### Strain along [010] under uniaxial stress needed to reach a target density in Fe2Ni3Pt3 (Cmmm)

For Fe2Ni3Pt3 (Cmmm), the question is which strain along [010] under uniaxial stress gives a density of 13.88 g/cm³, within 0.01 g/cm³. Calculations with PBE, run in VASP, are used to answer it. The runs were limited to -3, -1.5, 0, +1.5 and +3 %, and any answer has to be chosen from among these settings.

Run one is made at -1.5 %. It gives 13.84 g/cm³.

The value so far is too low. Since stretching a crystal usually lowers its density, the next setting to try is -3 %, which gives 13.88 g/cm³.

This meets the target within the tolerance, and the search stops after two runs.